Using the strain along [1-100] under uniaxial stress to reach a target mean nearest-neighbour distance for ZnPbSeS (P3m1)

The task: find the strain along [1-100] under uniaxial stress at which ZnPbSeS (P3m1) has a mean nearest-neighbour distance of 2.5479 Å, give or take 0.0006 Å. Calculations with PBE+D3(BJ), run in VASP 6.6.1, will answer it. You cannot pick any value you like here. Runs are possible at -1.5, -0.75, 0, +0.75 and +1.5 %, and at no other settings.

Our first try is at 0 %, and it gives 2.5532 Å. So far the value is too high. Since stretching a crystal usually moves its atoms apart, the next setting should lie on the side this points to, so we try -1.5 %. It gives 2.5435 Å. A straight line through the last two runs reaches the target at about -0.82 %. The nearest available setting is -0.75 %, which gives 2.5483 Å. We are now within the tolerance, which ends the search after three runs.